For FeCo2Ge (Heusler), the pressure yielding a mean nearest-neighbour distance of 2.4664 Å to within 0.0020 Å is sought. PBE calculations with VASP 6.6.1 are used for this purpose. Only the settings 0, 2.5, 5, 7.5 and 10 GPa were accessible to the calculations.

At 0 GPa, a value of 2.4834 Å is obtained. 5 GPa was tried next, because the value so far was too high and pressure usually brings the atoms closer together. It gave 2.4624 Å. Since the target lies between the results at 0 GPa and 5 GPa, a run at 2.5 GPa is performed next, yielding 2.4726 Å. No setting meets the tolerance. The neighbouring settings 2.5 GPa and 5 GPa give results either side of the target of 2.4664 Å, but neither lies close enough. The nearer is 5 GPa, with 2.4624 Å, and a straight line between the two results reaches 2.4664 Å at about 4.0 GPa.